## Finding the strain along [0001] under uniaxial stress at which AlAg (WC type) reaches a given mean nearest-neighbour distance

We wish to determine the strain along [0001] under uniaxial stress for which AlAg (WC type) has a mean nearest-neighbour distance of 2.815 Å, allowing a tolerance of 0.002 Å. Each trial is a calculation with PBE, carried out in VASP. The admissible settings for a run are 0, +0.8, +1.6 and +2.4 %. No other values can be treated.

At 0 %, the initial run gives 2.795 Å. As the value found so far is too low and stretching a crystal usually moves its atoms apart, the search continues with +0.8 %. The result at this setting is 2.807 Å. Drawing a straight line through the two most recent points, we expect the target at roughly +1.33 %. The closest setting we can use is +1.6 %. It gives 2.819 Å. The search ends without a suitable setting. The results for +0.8 % and +1.6 %, which are adjacent settings, lie on either side of 2.815 Å, yet neither is within the tolerance. Of the two, +1.6 % comes closest, giving 2.819 Å. Interpolating linearly between them, one would reach the target at about +1.33 %.